**The hunt for a set surface energy among films with (010) faces that contain antimony**

Among 13 films with (010) faces that contain antimony, the aim is one with a surface energy of 0.89 J/m², give or take 0.02 J/m². The surface energy is calculated with PET-OMat-S in UPET for one candidate after another. As a starting point, here is the mean nearest-neighbour distance of each candidate from earlier calculations.

```
candidate            crystal structure    film  mean nearest-neighbour distance (Å)
In3SbP2(010)                      Imm2  19.4 Å                                2.622
Sb2Te2Se(010)                       Pm   6.3 Å                                2.763
FeSb2(010)                        Pnnm   6.5 Å                                2.575
AlGa2SbAs2(010)                     Cm   8.4 Å                                2.502
Al6SbAsP4(010)                      Cm  11.9 Å                                2.395
Ga4InSb2As3(010)                  Imm2   4.3 Å                                2.516
AlGa2Sb3(010)                     Imm2   6.5 Å                                2.685
NiSb2(010)                        Pnnm   9.4 Å                                2.512
Al3SbAs2(010)                     Imm2   6.2 Å                                2.510
SrLiSbS3(010)                   P2_1/c  12.4 Å                                2.488
MgSb2(010)                      P2_1/m   8.1 Å                                2.863
Al3Ga3Bi2SbAs3(010)                 Cm  19.2 Å                                2.548
Ba2AlSb(010)                      Amm2  10.5 Å                                3.175
```

Previous results offer a hint for films with (010) faces that contain antimony: where the mean nearest-neighbour distance is larger, the surface energy is mostly lower.

1. The first candidate is AlGa2SbAs2(010), and its surface energy comes out as 0.54 J/m².
2. Below the target, then. Next in line is Al6SbAsP4(010), chosen for its smaller mean nearest-neighbour distance of 2.395 Å, and it gives 0.88 J/m².

That matches the target of 0.89 J/m², so this crystal is the one sought.